Among 10 crystals that contain gallium, a crystal with a longitudinal speed of sound of 4.5 km/s within 0.1 km/s is sought. The longitudinal speed of sound is calculated for one candidate at a time, with HSE06 in VASP.

The mean nearest-neighbour distance of each candidate is known from earlier calculations and is listed below.

| candidate | structure | mean nearest-neighbour distance (Å) |
|---|---|---|
| Al4GaAs3N2 | I-4m2 | 2.2120 |
| GaP | wurtzite | 2.3604 |
| GaN | wurtzite | 1.9457 |
| GaBiSeO6 | P312 | 1.8797 |
| Ga2CuAgSe4 | I-4 | 2.4543 |
| GaAgSe2 | I-42d | 2.4845 |
| GaInCdSiAs4 | I-4 | 2.4449 |
| GaBiSO6 | P312 | 1.7769 |
| Mg2Al3GaO8 | R-3m | 1.9272 |
| GaInP2 | P3m1 | 2.4144 |

For crystals that contain gallium, earlier results indicate that the longitudinal speed of sound is mostly lower where the mean nearest-neighbour distance is larger. Candidates are chosen accordingly.

1. A value of 9.1 km/s is calculated for the first candidate, Mg2Al3GaO8.
2. As the last value lies above the target, GaAgSe2, with a larger mean nearest-neighbour distance of 2.4845 Å, follows. It yields 3.8 km/s.
3. A linear estimate from the last two results places the target at a mean nearest-neighbour distance near 2.4109 Å. The closest remaining candidate is GaInP2, at 2.4144 Å, which yields 5.6 km/s.
4. From a straight line through the two most recent points, a mean nearest-neighbour distance of about 2.4572 Å is expected to meet the target. Among those left, Ga2CuAgSe4 (2.4543 Å) is nearest, and its result is 4.1 km/s.
5. As the last value lies below the target, GaInCdSiAs4, with a smaller mean nearest-neighbour distance of 2.4449 Å, follows. It yields 4.7 km/s.

For the target of 4.5 km/s, the mean nearest-neighbour distance of the wanted crystal is placed between 2.4449 Å and 2.4543 Å by the results so far and the search rule. No remaining candidate was found in this range. Of the five runs made, the closest result was given by GaInCdSiAs4, at 4.7 km/s.